### Finding the biaxial strain in the (0001) plane at which Al5GaAs2N4 (P3m1) reaches a target density

Find the biaxial strain in the (0001) plane at which Al5GaAs2N4 (P3m1) has a density of 4.16 g/cm³, within 0.01 g/cm³. The runs use PET-OMAD-S in UPET. Runs are possible only at -1.5, 0, +1.5 and +3 %.

The first run, at 0 %, gives 4.07 g/cm³.

The value is too low. We know that stretching a crystal usually lowers its density, so −1.5 % is the setting to try, and it yields 4.16 g/cm³.

The result meets the target 4.16 g/cm³ within the tolerance, so no further run is needed.